We now ask which of 9 crystals of space group I-4 has an elastic constant C13 of 164.79 GPa, within 4.00 GPa. The elastic constant C13 is calculated with PET-OMat-S in UPET 0.3.1, one candidate at a time. The following table gives the mean nearest-neighbour distance for each candidate, as obtained in earlier calculations.

```
candidate,mean nearest-neighbour distance (Å)
CoAg2SiTe4,2.627
ZnSi2GeN4,1.874
ZnSi2GeP4,2.311
Al5BiP4,2.422
Al4SbAsP2,2.439
ZrSi4GeN8,1.777
Ge5SnN8,1.871
SiGeS4,2.165
Hg2GeSnAs4,2.570
```

For crystals of space group I-4, earlier results suggest a simple trend: the mean nearest-neighbour distance and the elastic constant C13 tend to move in opposite directions, so a larger mean nearest-neighbour distance mostly means a lower elastic constant C13. We let this trend guide the search. We begin with Al4SbAsP2, which gives 51.71 GPa. We are below the target, and a crystal with a smaller mean nearest-neighbour distance comes next: ZrSi4GeN8, at 1.777 Å. Its result is 164.64 GPa. This crystal is the one we were looking for, so the search ends here.